# Share of Ga replaced by In and the lattice parameter b of Ga2S3 (Cc)

The goal is the share of Ga replaced by In at which Ga2S3 (Cc) has a lattice parameter b of 6.759 Å, to within 0.020 Å. Runs use PBEsol in VASP 6.6.1. The calculations can be run at 0, 25, 50 and 75 % and at no other settings.

The first run, at 25 %, gives 6.509 Å. That is too low, and one run does not show which way to go, so a second run is made at 50 %. It gives 6.666 Å.

A linear estimate from the last two points puts the target near 65 %. We run at 75 %, the closest setting, and get 6.771 Å. That is close enough to the target of 6.759 Å, and no further runs are needed.

All runs from this page are collected below in the order they were carried out.

| share replaced (%) | b (Å) |
|---|---|
| 25 | 6.509 |
| 50 | 6.666 |
| 75 | 6.771 |